Dependence of the density of YbH2 (Pnma) on strain along [100] under uniaxial stress

For YbH2 (Pnma), we seek the strain along [100] under uniaxial stress at which the density comes to 9.005 g/cm³ within 0.010 g/cm³, using PBEsol calculations in VASP 6.6.1. Calculations are available only at -2, -1, 0, +1 and +2 %, so the answer must be chosen from these settings.

A first calculation at 0 % yields 9.058 g/cm³. Because stretching a crystal usually lowers its density, a value that is too high calls for a move to +2 %. That setting gives 8.943 g/cm³. A linear estimate places the target at about +0.9 %. At +1 %, the nearest available setting, the result is 9.001 g/cm³. The result is within the tolerance, which ends the search after three runs.